The search runs over 14 crystals of space group P3m1 that contain sulfur. The target heat capacity at 300 K is 22.55 J/(K·mol of atoms), within 0.09 J/(K·mol of atoms). One candidate at a time gets a PBEsol calculation in VASP. For each candidate, the mean atomic mass is already known. Here it is:

| candidate | mean atomic mass (u) |
|---|---|
| MgZn2TeS2 | 58 |
| ZnCd2S3 | 64 |
| CdHgSeS | 106 |
| Cd2SeS | 84 |
| MgCd2TeS2 | 73 |
| ZnBeS2 | 35 |
| ZnHgS2 | 83 |
| LuCuS2 | 76 |
| MgCd2S3 | 58 |
| Zn2BeS3 | 39 |
| Mg2HgS3 | 58 |
| Zn2HgTeS2 | 87 |
| BeCdSeS | 58 |
| MgCdS2 | 50 |

Here is a rule of thumb for crystals of space group P3m1 that contain sulfur. When the mean atomic mass is higher, the heat capacity at 300 K is mostly higher, too. Earlier results support this, and we use it to choose.

First up is MgCd2TeS2, which gives 23.39 J/(K·mol of atoms). That is too high. So we want a crystal whose mean atomic mass is lower. We take MgCdS2, with a mean atomic mass of 50 u. It gives 22.60 J/(K·mol of atoms). That result falls inside the tolerance. The search ends here with this crystal, after two runs.